# NaTaO3 (Pnma): pressure required for a given lattice parameter c

Calculations with PBEsol in VASP 6.6.1 are used to find the pressure at which the lattice parameter c of NaTaO3 (Pnma) equals 5.35 Å to within 0.01 Å. No settings other than 0, 2, 4, 6 and 8 GPa can be run.

The first run, at 4 GPa, gives 5.41 Å. The result so far is too high, and pressure usually shortens the lattice parameters. On that basis the search continues with 8 GPa, which returns 5.35 Å. This agrees with the target within tolerance, which ends the search.